Our question concerns Mo4Se3S5 (Pm): which share of Se replaced by Te yields a band gap of 0.20 eV within 0.02 eV? We proceed by running PBE+D3(BJ) calculations in GPAW. Calculations are available only at 0, 33.3, 66.7 and 100 %, so the answer has to be one of these settings.

The first run, at 33.3 %, gives 0.45 eV.

Too high so far. Since one run alone does not show which way to go, a second one follows at 66.7 %, yielding 0.30 eV.

A linear estimate based on the last two results gives about 89 %. The closest setting available is 100 %, and there the result is 0.20 eV.

This is within the tolerance, so the search ends here.